# Biaxial strain in the (001) plane needed for a target mean nearest-neighbour distance of AlIn7AsP7 (Pm)

This search varies the biaxial strain in the (001) plane for AlIn7AsP7 (Pm). The target mean nearest-neighbour distance is 2.549 Å, within 0.001 Å. Each run is a calculation with MACE-MPA-0 in MACE 0.3.16. Calculations can be done at 0, +0.5, +1 and +1.5 % and at no other setting.

Start at 0 %. The run gives 2.537 Å. Result so far: too low. From physics, stretching a crystal usually moves its atoms apart. The search therefore continues with +0.5 %, which gives 2.541 Å. A straight line through the last two runs reaches the target at about +1.50 %. The nearest available setting is +1.5 %. It gives 2.549 Å. This is within the tolerance. The search ends.